**Target uniaxial stress for BaSrNiWO6 (F-43m): search over strain along [001] under uniaxial stress**

This search targets a uniaxial stress of 2.229 GPa, within 0.200 GPa, for BaSrNiWO6 (F-43m), varying the strain along [001] under uniaxial stress. All runs use PET-OMat-S in UPET 0.3.1. Calculations are available only at the following settings: -1.6, -0.8, +0.8 and +1.6 %.

The search starts at +0.8 %, with a result of 1.197 GPa.
It is known that more stretching needs more tensile stress. As the value was too low, the search moved to +1.6 %, and the result was 2.258 GPa.
This meets the target within the tolerance. In total, two runs were needed.